How the biaxial strain in the (0001) plane controls the maximum zone-centre phonon frequency without LO shift of SiC (wurtzite)

We want the biaxial strain in the (0001) plane at which SiC (wurtzite) has a maximum zone-centre phonon frequency without LO shift of 832.43 cm⁻¹, give or take 0.90 cm⁻¹. To find it we run PBEsol calculations with VASP 6.6.1. Keep in mind, though, that runs are possible at -1, -0.5, 0, +0.5 and +1 % and nowhere in between.

We start at 0 %, which gives 825.78 cm⁻¹. Too low, but one run alone doesn't show the direction, so we try +1 % next and get 817.36 cm⁻¹. From the last two runs, a straight line suggests about -0.79 %. So -1 % is next, being the nearest we have, and it comes out at 834.93 cm⁻¹. Following a straight line through the last two results lands us near -0.72 %. Running at the closest setting, -0.5 %, we get 830.27 cm⁻¹. No available setting reaches the target. Between -1 % and -0.5 %, which are neighbours, the results straddle 832.43 cm⁻¹ without either landing within the tolerance. The closer result belongs to -0.5 %, at 830.27 cm⁻¹, and if we draw a straight line between the two points, the target falls at about -0.73 %.